Th5Sb3 (P6_3/mcm): adjusting the pressure to obtain a set density

Using r2SCAN+D3(BJ)-ATM in the unnamed plane-wave code, we searched for the pressure at which the density of Th5Sb3 (P6_3/mcm) came to 10.7 g/cm³, within 0.1 g/cm³. Because runs were possible at 0, 2, 4 and 8 GPa only, the search was restricted to this set of settings.

A first run was made at 0 GPa. It gave 10.4 g/cm³. At this point the value was too low. From physics, pressure raises the density. Following this, 2 GPa was run next and gave 10.7 g/cm³. As this was close enough to 10.7 g/cm³, the search was finished.